## Screening of crystals that contain lithium for a specified elastic constant C33

We require a crystal, from 8 crystals that contain lithium, whose elastic constant C33 is 40 GPa (tolerance 7 GPa). Each candidate is calculated in turn with Quantum ESPRESSO at the PBEsol level. For each candidate, the volume per atom from previous calculations is tabulated below.

| candidate | structure | volume per atom (Å³) |
|---|---|---|
| Li4AsCl | R-3m | 18.862 |
| Li3BiO4 | I-42m | 11.904 |
| LiGaPb2O6 | P-31m | 11.784 |
| Li2CN2 | I4/mmm | 11.633 |
| Li2GeN2 | I4/mmm | 14.355 |
| Li2NbBiO6 | R-3 | 11.223 |
| Li4PCl | R-3m | 17.781 |
| Li4NCl | R-3m | 12.325 |

Past results for crystals that contain lithium suggest that a larger volume per atom mostly means a lower elastic constant C33, and this is used to guide the search. Li2NbBiO6 was calculated first and gives 205 GPa. The value exceeds the target. We therefore moved to Li4AsCl, whose volume per atom is larger at 18.862 Å³, and obtained 29 GPa. From the last two results, a linear estimate puts the target at a volume per atom of roughly 18.385 Å³. Among those left, Li4PCl is nearest with 17.781 Å³. It yielded 36 GPa. This crystal fits the target, and the search stops here.